# Search of crystals that contain cadmium for a wanted transverse speed of sound

The question was which of 11 crystals that contain cadmium has a transverse speed of sound of 2.7 km/s, within 0.1 km/s. The transverse speed of sound was calculated with AM05 in SIESTA 5.4.2, for one candidate at a time.

Known values of the mean atomic mass for all candidates are listed below.

| candidate | mean atomic mass (u) |
|---|---|
| Mg2ZnCdO4 (Pm) | 36.3 |
| Zn2CdHgS4 (Cm) | 71.5 |
| CdCuS2 (P3m1) | 60.0 |
| CdSe (wurtzite) | 95.7 |
| Cd2NF (R-3m) | 64.5 |
| LiLaCdP2 (Pmmm) | 64.0 |
| MgCd2Te3 (P6_3mc) | 105.3 |
| MgCdO2 (P3m1) | 42.2 |
| CdTe (wurtzite) | 120.0 |
| RbKCd2F6 (Fm-3m) | 46.3 |
| ZnCd3Se4 (P-43m) | 89.8 |

For crystals that contain cadmium, a higher mean atomic mass has been found in earlier results to go mostly with a lower transverse speed of sound. The choice was guided by this.

The search was started with RbKCd2F6, which gave 2.3 km/s.

Too low a result was obtained, and the next candidate, Mg2ZnCdO4, was picked for its lower mean atomic mass of 36.3 u. Its result is 2.7 km/s.

This agrees with the target of 2.7 km/s within the tolerance, and the search was concluded with this crystal. In total, two runs were made.